The goal is a volume per atom of 30.7 Å³ for CdHgTeSe (R3m), within 0.1 Å³. We change the share of Se replaced by S and calculate the volume per atom with r2SCAN+D4, using the unnamed plane-wave code. You can run the calculation at 0, 33.3, 66.7 and 100 %, but at no other setting.

The first run is at 33.3 %. It gives 31.3 Å³.

The result is above the target. To find the direction, we run at 0 %. This gives 31.9 Å³.

A straight line through the last two runs reaches the target at about 67 %. The nearest available setting is 66.7 %. It gives 30.7 Å³.

The result is within the tolerance. The search is done.

Here are all the runs, listed in the order in which they were done.

\begin{tabular}{lr}
\hline
share replaced (\%) & volume per atom (Å³) \\
\hline
33.3 & 31.3 \\
0 & 31.9 \\
66.7 & 30.7 \\
\hline
\end{tabular}